A crystal with a mean nearest-neighbour distance of 3.1239 Å, to within 0.0300 Å, is to be found among 12 crystals that contain tellurium. Each candidate is calculated in turn with PBE in GPAW. The mean atomic mass of each candidate is already known and is listed below.

\begin{tabular}{lrr}
\hline
candidate & structure & mean atomic mass (u) \\
\hline
Ag2Te & F-43m & 114 \\
Na6SiTe & P-6m2 & 37 \\
ZrSnTe & P4/nmm & 113 \\
AlInTe3 & P6\_3/mmc & 105 \\
RbK3Te4Se & Ima2 & 88 \\
Fe2TeS & P-6m2 & 68 \\
Zn4Te3Se & R3m & 90 \\
Fe4Te3S5 & R3 & 64 \\
RuMoTe2Se2 & P2/m & 102 \\
ZnCd3Te2Se2 & Cmm2 & 102 \\
Sn3Te2Se & P-3m1 & 115 \\
Zn3GeTeSe2S & Pm & 73 \\
\hline
\end{tabular}

In the earlier results for crystals that contain tellurium, the mean nearest-neighbour distance was mostly larger for crystals whose mean atomic mass is higher. This trend guided the order in which candidates were examined. The calculation for the first candidate, Ag2Te, yields 2.8734 Å. Since the value is too low, a candidate with a higher mean atomic mass is chosen. Sn3Te2Se (115 u) gives 3.1171 Å. A value of 3.1171 Å is obtained for Sn3Te2Se, which meets the target after two runs.